Crystals that contain indium screened by band gap

The aim was to find which of 11 crystals that contain indium had a band gap of 0.847 eV, within 0.080 eV. The band gap was calculated with r2SCAN in GPAW, one candidate at a time. Structural relaxation had been carried out earlier with a different method, PBEsol.

For all candidates, the mean atomic mass had been known in advance:

```
candidate   structure  mean atomic mass (u)
AlGa2InP4          Pm                    51
AlIn3Au2         Cmmm                   128
GaInAsP        Pmn2_1                    73
GaIn2P3          Imm2                    65
Ga2InAs3        I-4m2                    80
Al2GaInSb4       P3m1                    91
ZnIn2O4        spinel                    51
TaInC2         P6_3mc                    80
Ga3InO6            R3                    42
Ga3InAsN3        P3m1                    55
InAg2Ge       Heusler                   101
```

Since earlier results for crystals that contain indium had mostly paired a higher mean atomic mass with a smaller band gap, this relation was used to pick the next candidate.

The first candidate, GaIn2P3, gave a band gap of 1.353 eV.

The result exceeded the target, and TaInC2, whose mean atomic mass was 80 u, was chosen for its higher mean atomic mass. It gave 0.898 eV.

This crystal was the one sought, and no further candidates were examined.